Which of 11 crystals that contain gallium has a maximum zone-centre phonon frequency without LO shift of 234 cm⁻¹, to within 9 cm⁻¹? To find out, the maximum zone-centre phonon frequency without LO shift is calculated for one candidate at a time with PET-OMAD-S in UPET 0.3.1.

The mean nearest-neighbour distance of every candidate is known from earlier calculations and is listed here.

| candidate | structure | mean nearest-neighbour distance (Å) |
|---|---|---|
| Al3GaSb2As2 | R3m | 2.517 |
| Ga2SbAs | P3m1 | 2.508 |
| GaIn3Sb4 | P-43m | 2.729 |
| SrGa2Ag3 | P6/mmm | 2.790 |
| TiGaAu2 | Heusler | 2.762 |
| Ga2PdSi2 | P-3m1 | 2.478 |
| Ga3Ge2BiSe8 | C222 | 2.544 |
| AlGaBi2 | P4/mmm | 3.219 |
| VGaS4 | Cmmm | 2.318 |
| Ga2CdSnSb4 | Cm | 2.685 |
| SrGa2Pt3 | P6/mmm | 2.674 |

For crystals that contain gallium, past results indicate that the mean nearest-neighbour distance and the maximum zone-centre phonon frequency without LO shift tend to move in opposite directions. A larger mean nearest-neighbour distance therefore points to a lower maximum zone-centre phonon frequency without LO shift, which informs the next choice.

First up is Ga2CdSnSb4: its maximum zone-centre phonon frequency without LO shift comes out at 204 cm⁻¹.

Too low, so we turn to a smaller mean nearest-neighbour distance, choosing SrGa2Pt3 (2.674 Å), which gives 238 cm⁻¹.

This is the crystal being sought, so the search ends here.